## Search for the pressure that gives ZrTiN2 (R-3m) a target density

At which pressure does ZrTiN2 (R-3m) have a density of 6.824 g/cm³? A deviation of up to 0.020 g/cm³ is accepted. The search uses PET-OMat-S calculations run in UPET. No runs can be made at settings other than 0, 5, 10 and 20 GPa.

The first setting is 5 GPa. It yields 6.488 g/cm³. The current value is too low. It is known that pressure raises the density. The next setting is chosen on that basis. The run uses 20 GPa. It gives 6.831 g/cm³. This lies within the tolerance. The search ends after two runs.